### Selection by ionisation energy within films with (001) faces

Among 9 films with (001) faces, a crystal is sought whose ionisation energy lies within 0.20 eV of 5.47 eV. The ionisation energy is obtained candidate by candidate from HSE06@PBE calculations in GPAW 26.7.0. Before the present calculations, r2SCAN had been used to relax the crystal structures. The band gap of each candidate is known from earlier calculations and is listed below.

```
candidate,crystal structure,film,band gap (eV)
SiO2(001),C2/c,3.4 Å,6.7
NaBiF6(001),Fm-3m,4.3 Å,5.6
KHgSe(001),C2/m,14.5 Å,1.4
SrCaTe2(001),–,"13 Å, Ca at the surface",2.7
BeO(001),P4_2/mnm,5.4 Å,7.0
BaMoS4(001),I4_1/a,12.2 Å,2.2
AlN(001),rock salt,10.1 Å,4.5
ZnSb(001),Pbca,8.1 Å,1.0
CsGaS2(001),C2/c,11.0 Å,3.8
```

Earlier results for films with (001) faces show that those with a larger band gap mostly have a higher ionisation energy, and this guides the choice of candidates.

The first candidate is NaBiF6(001), whose ionisation energy comes out as 11.66 eV.

As the value is too high, the search moved to a smaller band gap, taking ZnSb(001) (1.0 eV). The outcome was 4.97 eV.

From a linear estimate through the last two points, a band gap of about 1.3 eV is expected to meet the target. KHgSe(001), with 1.4 eV, lies closest, and it gave 3.66 eV.

Contrary to the guiding tendency, KHgSe(001) led away from the target, which suggests that factors other than band gap play a part. Further candidates are examined below. Since the value falls short of the target, the next candidate was chosen with a larger band gap. This is SrCaTe2(001), at 2.7 eV, and the result was 5.34 eV.

This crystal meets the requirement, and the search is accordingly closed.